The biaxial strain in the (0001) plane required for the minimum direct gap of MoS2 (R3m) to reach 1.549 eV, within a tolerance of 0.020 eV, is located by a series of rev-vdW-DF2 runs in Quantum ESPRESSO. Only the settings -1.5, -0.75, 0, +0.75 and +1.5 % were accessible to the calculations.

A value of 1.736 eV results from the initial calculation at 0 %. As this value lies above the target and the direction of change is not yet known, a second run is performed at +1.5 %, giving 1.563 eV. The tolerance is therefore satisfied, and the search was completed after two runs.